# The transverse speed of sound of crystals of three elements and the search for a target value

The question is which of 9 crystals of three elements reaches a transverse speed of sound of 2.32 km/s, with a tolerance of 0.05 km/s. PET-OMat-S calculations in UPET 0.3.1 test one candidate at a time.

Earlier calculations supply the volume per atom for all candidates, which are listed here.

```
candidate,structure,volume per atom (Å³)
NaTiAs,P4/nmm,21.381
CaCuBi,P6_3mc,24.356
Ti3NbSi4,Pmmm,15.065
CoPd3Si4,Pm,14.181
TaVC2,I4_1/amd,10.267
Ta2AlIr,Pmmm,16.294
Al2Cu2Pt,C2/m,13.606
ZrTiAg,P4/nmm,19.362
Rb4MoSe4,P-43m,38.344
```

The choice rests on earlier results for crystals of three elements, in which a larger volume per atom mostly comes with a lower transverse speed of sound.

The search starts with CaCuBi, which gives 2.01 km/s. That is too low, so a crystal with a smaller volume per atom comes next: ZrTiAg, with 19.362 Å³. It gives 2.15 km/s. A linear estimate puts the target near a volume per atom of 13.298 Å³, so Al2Cu2Pt, the nearest remaining at 13.606 Å³, comes next. The result is 2.27 km/s. Its result matches the target of 2.32 km/s within the tolerance, and the search stops after three runs.